The question addressed is which biaxial strain in the (100) plane gives MgZnO2 (P-4m2) a strain normal to the plane of 0.758 % to within 0.100 %. The answer comes from a series of r2SCAN calculations in VASP. Calculations are limited to a fixed set of settings, namely -1.6, -0.8, +0.8 and +1.6 %.

Starting at +1.6 %, the workflow obtains -1.274 %. It is known that a crystal that is stretched in a plane usually gets thinner across it. With the value so far too low, the workflow continues on the side this indicates and calculates +0.8 %, which yields -0.660 %. A straight line through the last two runs reaches the target at about -1.05 %. The nearest available setting is -0.8 %, which gives 0.753 %. The result is within the tolerance, so the workflow accepts it and stops the search.